## Share of Mg replaced by Hg as a control parameter for the mean nearest-neighbour distance of MgCdSeS (P3m1)

For MgCdSeS (P3m1), the share of Mg replaced by Hg required to bring the mean nearest-neighbour distance to 2.5876 Å, within 0.0050 Å, was established by a series of PET-OMat-S calculations with UPET 0.3.1. Only the settings 0, 25, 50, 75 and 100 % could be sampled in the calculations.

The first calculation, performed at 25 %, yielded 2.5408 Å.
The value was too low. To establish the direction of the change, a further run was carried out at 75 %, which gave 2.5844 Å.
With this value, the target is reproduced within the tolerance, and the search was terminated.